### Dependence of the minimum direct gap of RbF (rock salt) on the biaxial strain in the (110) plane

For RbF (rock salt), the biaxial strain in the (110) plane is varied until the calculated minimum direct gap equals 5.464 eV within 0.005 eV. All runs use PBEsol in FLEUR MaX-R8.1. Before these calculations, the structures had been relaxed with PBE. Calculations are available only at the settings -3, -2, -1 and 0 %.

The initial run is made at -3 % and gives 5.529 eV. First run: extreme setting, value too high. Only the settings on one side remain, so -2 % comes next. Result: 5.499 eV. From the last two runs, a linear estimate puts the target at roughly -0.8 %. At -1 %, the nearest setting available, the result is 5.464 eV. That result is within the tolerance, and the search is complete after three runs.